# Selecting from crystals that contain barium by effective electron mass

Among 12 crystals that contain barium, one with an effective electron mass of 0.20 mₑ, within 0.01 mₑ, is sought. Candidates are calculated one at a time with r2SCAN+D3(BJ) in GPAW 26.7.0.

The band gap of each candidate, known from earlier calculations, is listed below.

```
candidate	band gap (eV)
BaLi2S2 (P-3m1)	3.098
BaO (P4/nmm)	3.920
BaCuSF (P4/nmm)	1.877
BaPbF4 (P4/nmm)	4.582
BaF2 (fluorite)	7.402
BaS (rock salt)	2.501
K2BaS2 (P-3m1)	3.224
BaCuSeF (P4/nmm)	1.732
BaP2H4O4 (Ccce)	5.504
BaAg2S2 (P-3m1)	1.326
BaNa2S2 (P-3m1)	3.509
BaCaO2 (P-6m2)	3.020
```

Earlier results for crystals that contain barium show that those with a larger band gap mostly have a larger effective electron mass. The choice of candidate follows this rule.

1. The first candidate is BaS, with an effective electron mass of 0.43 mₑ.
2. Since the result lies above the target, the next candidate should have a smaller band gap. The choice is BaAg2S2 (1.326 eV), giving 0.20 mₑ.

The crystal sought is thus found, its value meeting the target of 0.20 mₑ within the tolerance.